# Searching crystals of four elements for a target band gap

We seek, among 10 crystals of four elements, a crystal whose band gap equals 0.710 eV to within 0.100 eV. Each candidate is computed in turn with PBEsol in GPAW.

From earlier calculations, the formation energy of every candidate is already known and is given in the following table.

| candidate | formation energy (eV/atom) |
|---|---|
| ZnCd2HgS4 (Amm2) | -0.5613 |
| SnPb4Te4S (C2/m) | -0.3718 |
| FeCo2NiPd4 (Pm) | 0.0414 |
| HfTiCN (Cm) | -1.4244 |
| Ca2BiSbO6 (C2/m) | -2.1024 |
| YNbGe2O8 (I-4) | -2.4296 |
| K2GeSnCl6 (Pm) | -1.3988 |
| Ti3Mo3Si2C4 (P3m1) | -0.5392 |
| BeCdTeSe (R3m) | -0.1885 |
| ZrHfPb2O6 (Pm) | -2.5492 |

The choice of candidates relies on a trend from earlier results for crystals of four elements: a higher formation energy mostly goes with a smaller band gap.

The first candidate, FeCo2NiPd4, gives a band gap of 0.000 eV.

Since the value is too low, Ti3Mo3Si2C4 is tried next, having a lower formation energy of -0.5392 eV/atom. It yields 0.000 eV.

A lower formation energy is needed, and K2GeSnCl6 (-1.3988 eV/atom) is calculated next, returning 2.717 eV.

Linear estimation from the latest pair suggests a formation energy near -0.7638 eV/atom, so ZnCd2HgS4 (-0.5613 eV/atom) is next, yielding 0.641 eV.

This identifies the crystal sought, which concludes the search.